**Adjusting the uniaxial stress of Sr3HfTi2O9 (P4/mmm) by strain along [001] under uniaxial stress**

This section follows a search for the strain along [001] under uniaxial stress at which the uniaxial stress of Sr3HfTi2O9 (P4/mmm) equals 3.6 GPa within 0.8 GPa, using PBEsol in VASP. We cannot choose the setting freely, because runs are possible only at -2.4, -1.2, +1.2 and +2.4 %.

Our first run is at -1.2 %. It gives -4.1 GPa.

As more stretching needs more tensile stress, and the present value is too low, the search moves towards +2.4 %. With this setting we obtain 6.9 GPa.

A linear estimate based on the last two runs places the target at roughly +1.3 %. At +1.2 %, the closest setting we can use, the result is 3.7 GPa.

This agrees with the target within the tolerance, which concludes the search.